## Search for a target volume per atom among crystals of space group P4/mmm

I look among 14 crystals of space group P4/mmm for one with a volume per atom of 18.441 Å³, to within 0.700 Å³. Each candidate is calculated in turn with PET-OMat-S in UPET 0.3.1. For all candidates the mean atomic mass is known beforehand, as listed here:

```
candidate  mean atomic mass (u)
Ta2Al5Rh                   75.0
HgPbSeS                   129.7
LaBi2ClO4                  82.0
GeSnTeSe                   99.5
GePbTeSe                  121.6
LaZn2Re                   114.0
TiVC2                      30.7
Al3GaNi4                   48.2
TaInSn2O6                  62.9
CdSb                      117.1
CsGaRe2O6                  67.1
Zn2FeW                     92.6
Li3La                      39.9
GaPt                      132.4
```

Among crystals of space group P4/mmm, a higher mean atomic mass has mostly gone with a larger volume per atom in earlier results, so I let the mean atomic mass guide my choice.

First candidate: TiVC2. Its volume per atom comes out as 9.551 Å³.

That is below the target. I move to a higher mean atomic mass and take Ta2Al5Rh (75.0 u), which gives 15.953 Å³.

The linear estimate from the last two results is a mean atomic mass of roughly 92.2 u. The closest remaining candidate is Zn2FeW, at 92.6 u. Result: 14.073 Å³.

Against the rule of thumb, Zn2FeW takes me further from the target. The mean atomic mass alone does not decide it, and I go on. Since the value is too low, I pick LaZn2Re, whose mean atomic mass is higher at 114.0 u. Result: 19.122 Å³.

It matches 18.441 Å³ within the tolerance, so this is the crystal I wanted.